Which of the 12 films with (0001) faces has an ionisation energy of 7.305 eV, give or take 0.100 eV? I checked one candidate at a time with LDA calculations in VASP 6.6.1. For the geometries, I used structures relaxed with PBEsol. The table below collects the band gap of the candidates from earlier calculations.

| candidate | crystal structure | film | band gap (eV) |
|---|---|---|---|
| Lu2O3(0001) | P-3m1 | 11.4 Å | 3.543 |
| Si3N4(0001) | P6_3/m | 7.3 Å | 1.865 |
| CdSnO3(0001) | R-3 | 20.0 Å | 1.359 |
| LiNbO3(0001) | R-3 | 18.9 Å | 3.934 |
| GeO2(0001) | P3_221 | 7.6 Å | 2.691 |
| Sn3N4(0001) | P6_3/m | 6.9 Å | 0.198 |
| Y2O3(0001) | R-3c | 10.0 Å | 2.520 |
| Rh2O3(0001) | R-3c | 9.2 Å | 0.380 |
| Sc2O3(0001) | R-3c | 9.4 Å | 4.072 |
| Ti3Zn2O8(0001) | R-3m | 9.4 Å | 2.401 |
| Al2O3(0001) | P3_121 | 8.3 Å | 3.425 |
| Al2S3(0001) | R-3c | 10.9 Å | 1.242 |

Among films with (0001) faces, a larger band gap has mostly gone with a higher ionisation energy in earlier results. That steered which candidate I picked next. The first candidate was CdSnO3(0001), and its ionisation energy came out as 6.758 eV. The value was below the target. Going to a larger band gap meant Si3N4(0001), at 1.865 eV, which gave 6.057 eV. Contrary to the rule of thumb, Si3N4(0001) ended up further from the target, so other things besides the band gap matter too. To bring the value up, I chose Al2O3(0001), with a larger band gap of 3.425 eV, and it gave 7.283 eV. This one fits, and the search ended after three runs.